### Tuning the maximum zone-centre phonon frequency without LO shift of Cd2TeSe (P3m1) by biaxial strain in the (0001) plane

Which biaxial strain in the (0001) plane gives Cd2TeSe (P3m1) a maximum zone-centre phonon frequency without LO shift of 212.91 cm⁻¹? The tolerance is 0.40 cm⁻¹. Runs with bond-order in LAMMPS settle this. Runs are available only at the following settings: -1.6, -0.8, 0, +0.8 and +1.6 %.

The search starts at 0 %. The value there is 214.75 cm⁻¹. This is too high. One run does not show which way to go. A second run at +0.8 % gives 212.64 cm⁻¹. The tolerance is met. The search is complete after two runs. By interpolation, the value of 212.91 cm⁻¹ lies at about +0.698 %.